The target is a minimum direct gap of 1.95 eV for K2TaNbO6 (P4/mmm), within 0.01 eV. We calculate with PBEsol in ABINIT to locate the strain along [100] under uniaxial stress that gives it. Before these calculations, we relax the crystal structures with LDA. Runs are available at 0, +1.5, +3 and +4.5 % and at no other setting.

The search begins at 0 %, which gives 2.01 eV. The opening run at the edge of the range returns a value above the target. That leaves settings on one side only, and +1.5 % comes next, with a result of 1.98 eV. The last two runs define a straight line that hits the target at about +3.0 %. We calculate at the nearest available setting, +3 %, which gives 1.95 eV. The value is close enough to the target, so the search concludes after three runs.